Selection of crystals that contain tin by elastic constant C12

Calculations with PET-OMat-S+D3(BJ) in UPET 0.3.1 are used to search 10 crystals that contain tin for an elastic constant C12 of 41.80 GPa, within 3.00 GPa. One candidate is calculated at a time.

The following table summarises the mean nearest-neighbour distance of the candidates, taken from earlier calculations.

| candidate | structure | mean nearest-neighbour distance (Å) |
|---|---|---|
| SnI4 | P-43m | 2.704 |
| ZrHfNi2Sn2 | R3m | 2.614 |
| Ge3Sn3N8 | P-6 | 1.908 |
| SiSnC2 | P3m1 | 1.973 |
| PtSn2SeS5 | P3m1 | 2.539 |
| SnPbBr6 | R3 | 2.697 |
| Sr2CaGa3Sn3H3 | R3 | 2.169 |
| HfGeSn3Se5S5 | P3m1 | 2.608 |
| Ge2Sn2SeS7 | P3m1 | 2.518 |
| Mg2SiSnN4 | I-4 | 1.884 |

Among crystals that contain tin, a larger mean nearest-neighbour distance has in earlier results mostly gone with a lower elastic constant C12. The choice of candidates is guided accordingly.

For SnPbBr6, the first candidate, the calculated elastic constant C12 is 11.96 GPa. The result lies below the target, so Ge2Sn2SeS7 is taken next because of its smaller mean nearest-neighbour distance of 2.518 Å. It gives 49.11 GPa. Drawing a straight line through the two most recent results gives a mean nearest-neighbour distance of roughly 2.553 Å. Among those left, PtSn2SeS5 (2.539 Å) is nearest and yields 42.98 GPa. The search is therefore complete, with this crystal as the result after three runs.